Target: a Debye temperature of 338.73 K for BeTe (zinc blende), within 0.70 K. The pressure is varied, and each run is calculated with PBEsol in Quantum ESPRESSO. Only the settings 0, 2, 4 and 6 GPa are accessible to the calculations.

The first run, at 4 GPa, gives 342.87 K.

This is too high, and one run does not show which way to go. A second run at 0 GPa gives 333.08 K.

A straight line through the two latest results meets the target near 2.3 GPa, so 2 GPa is run next. It gives 338.42 K.

This lies within the tolerance, and the search is complete.